Take 8 films that contain silicon. We look for a work function of 4.4 eV, with a tolerance of 0.1 eV. We calculate one crystal after another with LDA in SIESTA.

Here is the mean nearest-neighbour distance of each candidate. We know these from earlier calculations.

| candidate | crystal structure | film | mean nearest-neighbour distance (Å) |
|---|---|---|---|
| Ni3PdSi4(001) | – | 11 Å, Pd at the surface | 2.267 |
| BaSi(001) | Cmcm | 10.2 Å | 2.857 |
| Ni3SiGe2(100) | – | 8 Å, Si at the surface | 2.296 |
| CaSiGe(11-20) | R3m | 11.7 Å | 2.590 |
| ZrNiSi2(010) | Pmn2_1 | 5.7 Å | 2.399 |
| Hf3NiPd3Si2(001) | – | 11 Å, Ni at the surface | 2.472 |
| Ti3Si2Ge10(001) | – | 11 Å, Si at the surface | 2.562 |
| CoNiSi2(010) | Pmn2_1 | 10.4 Å | 2.247 |

We can lean on earlier results for films that contain silicon. In those, the work function is mostly smaller where the mean nearest-neighbour distance is larger. So we pick candidates with that in mind.

We calculate CaSiGe(11-20) first and get 3.1 eV. Below target. We go to Ni3SiGe2(100), with its smaller mean nearest-neighbour distance of 2.296 Å, and get 4.8 eV. Fit a line through the two latest results. It suggests a mean nearest-neighbour distance of roughly 2.365 Å. Among the rest, ZrNiSi2(010) is closest with 2.399 Å. That gives 3.2 eV. Start with the rule that guided the search. Combined with our results, it says the mean nearest-neighbour distance should lie between 2.296 Å and 2.399 Å. Then compare that with the candidates still untried. There is no overlap. The nearest we came was 4.8 eV, for Ni3SiGe2(100). So we stop here without finding the crystal we wanted.